## Finding the pressure that sets the lattice parameter a of RbVCrO6 (Imma)

Which pressure brings the lattice parameter a of RbVCrO6 (Imma) to 6.759 Å within 0.004 Å? Runs with LDA in the unnamed plane-wave code answer this. The search is limited to 0, 2, 4 and 6 GPa. Runs at other settings are not possible.

Starting at 0 GPa yields 6.788 Å. The current value is too high, and pressure usually shortens the lattice parameters. We therefore try 4 GPa and get 6.729 Å.

A straight line through the last two points gives about 2.0 GPa. The nearest available setting is 2 GPa. It yields 6.758 Å. The result meets the tolerance. We stop here.

The table below lists all runs in the order they were made.

| pressure (GPa) | a (Å) |
|---|---|
| 0 | 6.788 |
| 4 | 6.729 |
| 2 | 6.758 |